Tuning the lattice parameter a of HfTiPb2O6 (P4/mmm) by pressure

We search for the pressure that brings the lattice parameter a of HfTiPb2O6 (P4/mmm) to 4.06 Å ± 0.01 Å, using PBE in GPAW. The accessible settings are limited to 0, 2, 4 and 8 GPa.

The search begins at 2 GPa, with a result of 4.08 Å. Because pressure usually shortens the lattice parameters, a value that is too high points to 8 GPa as the next setting. That run gives 4.03 Å. A straight line through the two latest results crosses the target at roughly 4.4 GPa. With 4 GPa as the nearest available setting, the run gives 4.06 Å. This is within the tolerance, so the search ends after three runs.